Target: a mean nearest-neighbour distance of 2.4429 Å for Ge2TeSeS2 (single layer), within 0.0010 Å. Setting varied: biaxial strain in its plane. Each run is calculated with LDA in GPAW 26.7.0. The set of permitted settings is limited to -1.6, -0.8, 0, +0.8 and +1.6 %.

The search starts at -0.8 %, where the result is 2.4457 Å. -1.6 % is chosen next because the value is too high and stretching a crystal usually moves its atoms apart. The calculation returns 2.4422 Å. This is within the tolerance of the target, and the search ends after two runs. By interpolation, the setting for exactly 2.4429 Å is about -1.440 %.